Question: which strain along [100] under uniaxial stress brings the volume per atom of CoNiSi4 (C2/m) to 12.83 Å³, within 0.01 Å³? We use PET-OMat-S calculations in UPET to find out. You can run the calculation at -3.6, -2.4, -1.2 and 0 %, but at no other setting.

The search starts at 0 %, with a result of 12.94 Å³. The current value is too high. Because stretching a crystal usually gives it more volume, the next setting is -1.2 %. This run gives 12.89 Å³. A straight line through the last two runs reaches the target at about -2.6 %. The nearest available setting is -2.4 %. It gives 12.83 Å³. That meets the target of 12.83 Å³. No more runs are needed.